Searching crystals of space group P3 for a chosen maximum zone-centre phonon frequency without LO shift

We look for a crystal among 11 crystals of space group P3 with a maximum zone-centre phonon frequency without LO shift of 1055 cm⁻¹, to within 40 cm⁻¹. Each candidate is calculated separately, using PET-OMAD-S in UPET.

We already have the mean atomic mass for all candidates, as listed here.

| candidate | mean atomic mass (u) |
|---|---|
| Hf4Ta5NbSi6 | 117.5 |
| Hf4TiTa5Si6 | 114.7 |
| Ge7Pb5 | 128.7 |
| HfSi2GeO8 | 36.3 |
| La3Ga2TlPb3 | 153.6 |
| Si5Ge7 | 54.1 |
| Si2GeSnO8 | 31.3 |
| WSi2GeO8 | 36.7 |
| TiSi2GeO8 | 25.4 |
| Si3Ge3N8 | 29.6 |
| ZrSi2GeO8 | 29.0 |

In earlier results for crystals of space group P3, the maximum zone-centre phonon frequency without LO shift has mostly been lower where the mean atomic mass is higher, so the mean atomic mass serves as a guide for picking candidates.

1. For the first candidate, ZrSi2GeO8, the calculation gives 1160 cm⁻¹.
2. The target lies below this result, so the search continues with WSi2GeO8, which has a higher mean atomic mass of 36.7 u. It yields 1079 cm⁻¹.

That settles it after two runs: this crystal is the one we were looking for.